# Searching among crystals that contain platinum for a given transverse speed of sound

Using SevenNet-0 in SevenNet 0.13.0, we calculate the transverse speed of sound of one candidate after another from 12 crystals that contain platinum until one comes within 0.04 km/s of 1.91 km/s. Previous calculations provide the volume per atom of each candidate, and the table below gathers them together.

| candidate | structure | volume per atom (Å³) |
|---|---|---|
| FePt3 | Cu3Au type | 14.622 |
| NiPt3 | Cu3Au type | 14.561 |
| PdPt | P4/mmm | 15.561 |
| Co6PdPtSi8 | R3 | 11.844 |
| MnCoNi5Pt | Pmmm | 11.663 |
| Nb5VPt2 | P-4m2 | 17.139 |
| Fe2Ni5Pt | Pmmm | 11.631 |
| In4Pt | Im-3m | 25.740 |
| PdPt7Si7Ge | Pm | 15.613 |
| TaPt6Mo | P-6m2 | 15.826 |
| FeNi2Pt12 | I4/m | 14.848 |
| Fe3Ni2Pt | Cmmm | 11.984 |

Within crystals that contain platinum, earlier calculations suggest that a larger volume per atom usually comes with a lower transverse speed of sound. That tendency guides which candidate is tried next.

Starting with Co6PdPtSi8, we obtain a transverse speed of sound of 2.82 km/s. Since the value exceeds the target, the next candidate should have a larger volume per atom. This is Nb5VPt2, at 17.139 Å³, which yields 1.89 km/s. This is the crystal that was sought, so the search stops after two runs.